There are 12 crystals of space group R3m to choose from. We look for one with a minimum direct gap of 2.627 eV, within 0.080 eV, calculating one candidate at a time with PBEsol in FLEUR MaX-R8.1.

We know the mean atomic mass of all candidates beforehand. It is given in the table.

```
candidate    mean atomic mass (u)
HfSiC2                       57.6
ZnCdSe2                      83.9
GaInCdO4                     51.6
MgZnTe2                      86.2
YScN2                        40.5
Ge4PbTe2Se3                  99.0
Zn3BeS4                      41.7
Cd5Se2S3                     81.6
SiC                          20.0
ZnBeTeSe                     70.2
ZrSiC2                       35.8
TiSiC2                       25.0
```

Among crystals of space group R3m, a higher mean atomic mass has in earlier results mostly gone together with a smaller minimum direct gap. The search draws on this tendency.

1. The search starts with ZnCdSe2. The result is 0.616 eV.
2. Too low a result points to a crystal with a lower mean atomic mass. The choice is TiSiC2, with 25.0 u. It yields 1.356 eV.
3. The result falls short of the target. We therefore turn to SiC, whose mean atomic mass of 20.0 u is lower. Its value is 3.144 eV.

After three runs, the search has not found the wanted crystal. The results and the guiding rule place its mean atomic mass between 20.0 u and 25.0 u, with 2.627 eV as the aim. No untried candidate falls in this interval. The nearest value came from SiC, with 3.144 eV.